Finding the share of S replaced by Te that gives HfSnSe2S2 (single layer) a set mean nearest-neighbour distance

Which share of S replaced by Te gives HfSnSe2S2 (single layer) a mean nearest-neighbour distance of 2.760 Å, within 0.008 Å? Runs with PET-OMat-S in UPET 0.3.1 settle it. Calculations are limited to the settings 0, 25, 50, 75 and 100 %.

The run at 0 % comes first and returns 2.590 Å. An extreme setting was tried first. Its result falls short of the target, which leaves settings on one side only. Next: 25 %, with 2.616 Å. Right direction, too small a step. The next run is further on, at 50 %, and gives 2.658 Å. The value moved toward the target without reaching it. Going further, to 100 %, gives 2.755 Å. That meets the target 2.760 Å within the tolerance. Search complete after four runs.